Setting the strain along [0001] under uniaxial stress for a given Fermi velocity of AgPt (WC type)

It is to be determined at which strain along [0001] under uniaxial stress a Fermi velocity of 8.86 ×10⁵ m/s ± 0.01 ×10⁵ m/s is obtained for AgPt (WC type). PBEsol calculations are run in Quantum ESPRESSO for this. The runs are restricted to 0, +0.75, +1.5 and +2.25 %.

The first run is made at 0 %, and 8.70 ×10⁵ m/s is obtained. Too low a value was returned by the first run, made at an extreme setting. This left settings on a single side, of which +0.75 % was taken next. It gave 8.77 ×10⁵ m/s. The last two runs are joined by a straight line, which meets the target at about +1.71 %. The nearest setting, +1.5 %, gives 8.82 ×10⁵ m/s. Linear estimation from the last two runs points to about +2.10 %, so +2.25 % is used as the nearest setting. This yields 8.86 ×10⁵ m/s. Since the tolerance is satisfied, the search stops at this point, after four runs.